## Choosing the strain along [0001] under uniaxial stress that gives TaN (WC type) a wanted minimum optical phonon frequency

The task is to find the strain along [0001] under uniaxial stress that gives TaN (WC type) a minimum optical phonon frequency of 501 cm⁻¹. The result may differ from the target by 2 cm⁻¹. Each run uses PBE in VASP. We can run calculations at the following settings only: 0, +1.2, +2.4 and +3.6 %.

We begin with a run at 0 %. This gives 511 cm⁻¹. With the starting setting at the edge of what is available and its result above the target, the search can only proceed in one direction. It moves to +1.2 %, where the calculation returns 501 cm⁻¹. This is within the tolerance of the target. The search stops here.